## Selecting one of the crystals that contain nitrogen by its band gap

We want a crystal among 11 crystals that contain nitrogen whose band gap is 2.2 eV to within 0.2 eV. Each candidate is calculated separately with G0W0@PBE in VASP 6.6.1. Structure relaxation had been done beforehand with PBEsol. The candidates and their known mean atomic masses:

| candidate | mean atomic mass (u) |
|---|---|
| Y2AlN3 (P-3m1) | 41.1 |
| SrZnNF (P4/nmm) | 46.5 |
| LiMgN (half-Heusler) | 15.1 |
| Al2GaInN4 (P-42m) | 36.8 |
| NaNO2 (Imm2) | 17.2 |
| YScN2 (R3m) | 40.5 |
| BC2N (Pmm2) | 12.2 |
| Y2AlInN4 (P2/m) | 47.0 |
| Al4P3N (P-43m) | 26.9 |
| Sc3InN4 (Pmmm) | 38.2 |
| AlN (NiAs type) | 20.5 |

Among crystals that contain nitrogen, a higher mean atomic mass has mostly gone with a smaller band gap in earlier results, and the search uses this. For AlN, the first candidate, the calculated band gap is 6.4 eV. This is too high, so the next candidate has a higher mean atomic mass: Y2AlInN4, at 47.0 u. It gives 2.2 eV. That matches the target of 2.2 eV, and the search among the crystals stops here.